The task is to find, among 15 point defects in crystals that contain sulfur, a crystal whose change in volume per atom is −1.5 %. A deviation of 0.1 % is allowed. The calculations use PBE+D3(BJ) in the unnamed code, one crystal after another.

The table lists the distance to the site's neighbours for each candidate. These values come from earlier calculations.

```
candidate,crystal structure,defect,mean distance to neighbours (Å)
TiTaMo2S8,Pmm2,"P-doped, cell of 48 atoms",2.332
ZrS2,CdI2 type,"P-doped, cell of 27 atoms",2.582
NbSn2Se2S4,P3m1,"Sb-doped, cell of 36 atoms",2.927
Hf3TiSe3S5,P3m1,"Nb-doped, cell of 48 atoms",2.552
Pt2Se3S,P3m1,"Br-doped, cell of 24 atoms",2.647
Pt2TeSe2S,Pm,25% As,2.537
TiSn2Se3S3,P3m1,"Sb-doped, cell of 36 atoms",2.674
ZrTiS4,P-3m1,"V-doped, cell of 24 atoms",2.405
WS2,P6_3/mmc,"Sb-doped, +2.4% biaxial strain in the (0001) plane, cell of 24 atoms",2.756
Pt3Se4S2,C2/m,"Cl-doped, cell of 27 atoms",2.605
In4TeSe2S,P3m1,"Br-doped, cell of 32 atoms",2.855
HfS2,CdI2 type,"Bi-doped, cell of 27 atoms",2.741
Zr2TeS3,P3m1,"Cl-doped, +3% biaxial strain in the (0001) plane, cell of 24 atoms",2.802
ZrHf2Se5S,P3m1,"Sc-doped, cell of 63 atoms",2.685
Al8Se5S3,Pm,"Cd-doped, cell of 32 atoms",2.612
```

What do earlier results tell us? For point defects in crystals that contain sulfur, the change in volume per atom is mostly larger when the distance to the site's neighbours is larger. We pick candidates with this in mind.

1. We start with Cl-doped Zr2TeS3. The result is 1.7 %.
2. Too high. We move to a smaller distance to the site's neighbours and choose V-doped ZrTiS4 (2.405 Å). This gives −1.4 %.

The search ends here, since this crystal is the one we looked for.